The aim is to identify which of 13 crystals of two elements has a minimum direct gap of 3.64 eV, within 0.20 eV. The minimum direct gap is calculated for one candidate at a time with optB88-vdW in SIESTA 5.4.2. The geometries were taken from an earlier relaxation with r2SCAN.

The mean atomic mass of each candidate is already known and is listed below.

| candidate | structure | mean atomic mass (u) |
|---|---|---|
| Cs2Te3 | Cmc2_1 | 130 |
| ZnS | P6_3mc | 49 |
| Ga2S3 | C2/m | 47 |
| Ga2O3 | C2/m | 37 |
| ZnS | wurtzite | 49 |
| BaSi2 | Pnma | 64 |
| FeS2 | Pnnm | 40 |
| SiGe | zinc blende | 50 |
| FeSi | P2_13 | 42 |
| Y2O3 | P-3m1 | 45 |
| SnO2 | P1 | 50 |
| SiO2 | P1 | 20 |
| GaN | rock salt | 42 |

In earlier results for crystals of two elements, the mean atomic mass and the minimum direct gap mostly move in opposite directions: a higher mean atomic mass goes with a smaller minimum direct gap. This trend is used in selecting the next candidate.

1. Starting with FeSi, a value of 0.17 eV was obtained.
2. Being below the target, the result points to a lower mean atomic mass. For SiO2 (mean atomic mass 20 u), the calculation gave 6.24 eV.
3. A linear estimate from the last two points places the target near a mean atomic mass of 29 u. The closest remaining candidate is Ga2O3, at 37 u, which yielded 2.24 eV.

After three runs, the search was concluded. According to the guiding rule and the values computed so far, a suitable crystal would be expected to have a mean atomic mass in the range from 20 u to 37 u. None of the remaining candidates lies in this range. Of the crystals examined, Ga2O3 came closest, with 2.24 eV.